## Sheets that contain hafnium: matching a target energy above the bulk

Target: an energy above the bulk of 0.39 J/m², within 0.01 J/m². The candidates are 8 sheets that contain hafnium. Their energy above the bulk is calculated one by one with PET-MAD-S 1.6+D3(BJ) in UPET. Earlier calculations give the layer spacing of each candidate. The table lists them.

```
candidate       form  layer spacing (Å)
HfPt2S6     2 layers               5.47
ZrHf2Se6    2 layers               6.19
ZrHf3Se7S   2 layers               6.18
HfPtS4      3 layers               5.69
ZrHf3Se4S4  2 layers               6.06
HfSnS4      2 layers               5.90
HfSeS       5 layers               6.00
HfPtSe2S2   2 layers               5.91
```

Earlier results cover sheets that contain hafnium. In them, a lower energy above the bulk usually accompanies a larger layer spacing. That trend guides which candidate comes next.

The first candidate is ZrHf2Se6. Its energy above the bulk comes out at 0.34 J/m².

That is too low. The next candidate has a smaller layer spacing. It is HfSnS4, with a layer spacing of 5.90 Å. It gives 0.33 J/m².

The value for HfSnS4 lies further off than before. Other things besides the layer spacing matter. The search proceeds. Since the result lies below the target, I choose a candidate with a smaller layer spacing. It is HfPt2S6 (5.47 Å), and the result is 0.42 J/m².

A linear estimate from the last two results points to a layer spacing near 5.61 Å. The closest candidate left is HfPtS4, with 5.69 Å. Its result is 0.39 J/m².

The match is found. The search ends here, after four runs.